Finding the biaxial strain in the (100) plane at which the volume per atom of HgCl (I4/mmm) is 27.347 Å³, within 0.010 Å³, took several r2SCAN+D3(BJ) calculations in VASP, which I describe below. Bear in mind that the calculations can be set up at -2, -1, 0, +1 and +2 % and at no other settings.

My starting point was −2 %, and the result there was 27.131 Å³. Since the value was too low and stretching a crystal usually gives it more volume, the sensible next step was −1 %. It gave 27.194 Å³. A straight line through the last two runs reaches the target at about +1.4 %, and the nearest setting available is +1 %, which gave 27.290 Å³. The last two runs, joined by a straight line, point to about +2.2 %. I ran the nearest setting available, +2 %, which came out at 27.341 Å³. This run, at +2 %, gave 27.341 Å³, which is close enough to 27.347 Å³, and so four runs were enough.